This part looks for the biaxial strain in the (001) plane that gives SiGeSnS6 (Cc) a band gap of 2.10 eV, within 0.01 eV. All runs use r2SCAN in GPAW. The settings we can compute are limited to -3, -2, -1 and 0 %.

To begin with, we calculate at -3 % and get 2.05 eV. A first run at the outermost setting gave a value that was too low. The only way to go from there is toward the other end, so we tried -2 % next and got 2.10 eV. That falls within the tolerance, which finishes the search after two runs.